Which of the films with (100) faces that contain oxygen has the electron affinity we want?

I look among 8 films with (100) faces that contain oxygen for one with an electron affinity of 6.0 eV, within 0.1 eV. Each candidate is calculated separately with PBE0@PBE in GPAW. Before these calculations, I relaxed the crystal structures with a different method, LDA. Earlier calculations give the band gap for each candidate, as listed here.

| candidate | crystal structure | film | band gap (eV) |
|---|---|---|---|
| HfO2(100) | P4_2/nmc | 7.0 Å | 6.2 |
| CO2(100) | P4_12_12 | 8.0 Å | 7.3 |
| SiGeO4(100) | Pmn2_1 | 6.9 Å | 3.9 |
| AlGaO3(100) | C2/m | 11.5 Å | 5.9 |
| ZrHfO4(100) | Pmmn | 3.5 Å | 6.2 |
| ZnO(100) | P4_2/mnm | 8.3 Å | 3.7 |
| InHO2(100) | Pmn2_1 | 8.1 Å | 4.1 |
| HfGeO4(100) | Cmmm | 9.7 Å | 3.3 |

In earlier results for films with (100) faces that contain oxygen, the band gap and the electron affinity mostly move in opposite directions: a larger band gap usually means a smaller electron affinity. I let this guide the search.

The first candidate is AlGaO3(100), and its electron affinity comes out as 2.6 eV.

This is too low, so I take a crystal with a smaller band gap next: HfGeO4(100), whose band gap is 3.3 eV. It gives 6.0 eV.

This is the crystal I was looking for, so the search ends after two runs.